This memo reports a search for the pressure at which HfSiO4 (I4_1md) has a mean nearest-neighbour distance of 1.774 Å, to within 0.002 Å. All runs use PET-OMAD-S+D3(BJ) in UPET. Only the following settings can be checked: 0, 5, 10, 15 and 20 GPa.

First, at 0 GPa: 1.801 Å. Current result: too high. It is known that pressure usually brings the atoms closer together. That points to 5 GPa, which gives 1.791 Å. Drawing a straight line through the last two results puts the target near 13.5 GPa. At 15 GPa, the nearest setting available, the result is 1.774 Å. That is within tolerance of the target, so the search stops here.